This part of the data set looks for a crystal among 10 crystals of space group Pm whose minimum direct gap is 0.503 eV, to within 0.040 eV. Candidates are calculated one after the other with SCAN in VASP. The crystal structures used here had already been relaxed with PBE+D3(BJ) before these calculations were run. The table below gives the mean atomic mass of each candidate, which was already known before the search began.

| candidate | mean atomic mass (u) |
|---|---|
| Mo2SeS3 | 61 |
| Sn2Se3S | 84 |
| Hf2P3I3 | 104 |
| Ga4Te2SeS | 81 |
| W2SeS3 | 90 |
| W2Mo2Se5S3 | 88 |
| In4Te2SeS | 103 |
| Sn2SeS3 | 69 |
| Mo4Te2Se3S3 | 81 |
| Mo4Se5S3 | 73 |

The choice of candidates followed a trend seen in earlier results for crystals of space group Pm, where a higher mean atomic mass mostly comes with a smaller minimum direct gap. A first calculation, for Mo2SeS3, returns 1.597 eV. Since the value lies above the target, the search moves to a higher mean atomic mass and takes In4Te2SeS (103 u), which yields 0.524 eV. With this the search ended, since this crystal meets the target of 0.503 eV, after two runs in total.